### Finding a target minimum direct gap among crystals that contain potassium

The task is to find, among 12 crystals that contain potassium, one with a minimum direct gap of 2.1 eV, to within 0.2 eV. Each candidate is calculated separately with HSE06 in VASP.

The following table gives the known mean atomic mass of every candidate.

```
candidate         structure  mean atomic mass (u)
K2MoO4               spinel                 34.02
KO                 P4_2/mnm                 27.55
KGaS2                 I-42d                 43.24
K2PtCl6               Fm-3m                 54.00
KN3                    R-3m                 20.28
Rb2K2Br2O            I4/mmm                 60.71
KNbO3      cubic perovskite                 36.00
KLiHgTe2              I-4m2                100.37
KNO3                    R3m                 20.22
KMgF3      cubic perovskite                 24.08
KGaTe2                I-42d                 91.01
Rb2KNb3O9              P3m1                 42.18
```

Earlier data on crystals that contain potassium show a tendency that helps here. Those with a higher mean atomic mass mostly have a smaller minimum direct gap, and the next candidate is chosen accordingly.

1. First calculated is KGaS2, and the result is 3.8 eV.
2. Because this is too high, we try Rb2K2Br2O, which has a higher mean atomic mass (60.71 u), and obtain 2.1 eV.

This is close enough to 2.1 eV, so this crystal is the answer to the search.